Here the goal is a volume per atom of 14.87 Å³ for OsP2 (Pnnm), to within 0.01 Å³, by adjusting the strain along [010] under uniaxial stress. I did the calculations with r2SCAN in the unnamed code. I can only run the calculations at -0.8, 0, +0.8 and +1.6 %, so the answer has to come from one of those settings.

First I tried 0 %. That gives 14.78 Å³. The result so far is too low, and stretching a crystal usually gives it more volume. That points to +0.8 %, and the run there gave 14.87 Å³. That falls inside the tolerance, and the search took two runs in total.